Among 15 crystals that contain manganese, we look for one with a density of 5.8 g/cm³ within 0.2 g/cm³. PBEsol calculations in VASP handle one candidate after the other. The mean atomic mass is available in advance for every candidate and appears in the table below.

| candidate | structure | mean atomic mass (u) |
|---|---|---|
| CaHfMn4Si4 | C2/m | 55.07 |
| Mn2CoNi12Pt | I4/mmm | 66.76 |
| MnCo2Pd5 | Cmmm | 88.11 |
| Cs2MnH3F3 | Fmm2 | 42.31 |
| Mn7Fe3Co2 | P-4m2 | 55.83 |
| Ti2VMn4W | R-3m | 68.78 |
| NbMnN | I4_1md | 53.95 |
| Mn2CoPdGe2 | P-6m2 | 70.08 |
| MnNi2Pd2Pt3 | Cmmm | 121.30 |
| BaMnSO2 | P4/mmm | 51.27 |
| Mn3Fe13 | P4/mmm | 55.67 |
| MnHg2Sn2 | Fmmm | 138.71 |
| MnNi5 | Cmmm | 58.07 |
| Mn2CdO4 | I4_1/a | 40.90 |
| GdMn2AlAs | I4mm | 73.81 |

For crystals that contain manganese, earlier results link a higher mean atomic mass to a higher density in most cases, and the choice of the next candidate follows this trend. The first candidate is MnHg2Sn2, with a density of 10.3 g/cm³. Too high, so we choose MnCo2Pd5, whose mean atomic mass is lower at 88.11 u. Its result is 10.8 g/cm³. With MnCo2Pd5, the value moves away from the target, which shows that the mean atomic mass is not the only factor at work. To bring the value down, the next candidate is Mn2CdO4, with a lower mean atomic mass of 40.90 u. It gives 5.7 g/cm³. This is the crystal the search looks for, so the search stops.